The question is at which share of I replaced by H the transverse speed of sound of NaI (rock salt) reaches 1.69 km/s, within 0.07 km/s. Calculations with PBEsol in Quantum ESPRESSO are used to answer it. The accessible settings are limited to 0, 25, 75 and 100 %.

At 100 %, the first calculation gives 3.75 km/s. The opening run, at an outermost setting, returned a value above the target. All remaining candidates lie on one side of it. The search continues with 75 %, which gives 2.44 km/s. The direction was correct, but the step was too short. The search continues at 25 %, which yields 1.72 km/s. With this value the target is reached within the tolerance. The search is complete.